### Screening crystals of space group R3m that contain oxygen for a target band gap

Out of 9 crystals of space group R3m that contain oxygen, one is sought whose band gap equals 2.08 eV within 0.08 eV. The band gap is computed candidate by candidate with PBE in GPAW.

The starting point is the formation energy of each candidate, taken from earlier calculations. The table lists them.

| candidate | formation energy (eV/atom) |
|---|---|
| BaSnO2 | -1.795 |
| NaLaSeO | -2.111 |
| CaCdFe4O8 | -1.384 |
| ZrSi3O8 | -2.779 |
| ZnCdO2 | -1.157 |
| SrSnO2 | -1.866 |
| CaSnO2 | -1.891 |
| ZrNbPb2O6 | -2.209 |
| FeRuO3 | -0.505 |

Among crystals of space group R3m that contain oxygen, a higher formation energy mostly goes with a smaller value of the band gap, according to earlier results. The search uses this relation.

1. For the first candidate, ZrSi3O8, the band gap is 4.54 eV.
2. The target lies below this value. The next crystal should have a higher formation energy, and SrSnO2, at -1.866 eV/atom, is chosen. Its result is 1.92 eV.
3. A straight line through the last two results puts the target at a formation energy of about -1.922 eV/atom. Of the remaining candidates, CaSnO2 comes nearest, with -1.891 eV/atom. It gives 1.83 eV.
4. With CaSnO2, the value moved away from the target instead of toward it. The formation energy does not account for everything. The search is continued. Since the result is too low, a candidate with a lower formation energy is chosen. NaLaSeO has a formation energy of -2.111 eV/atom and gives 2.08 eV.

This is the crystal that was looked for. No further candidate needs to be examined.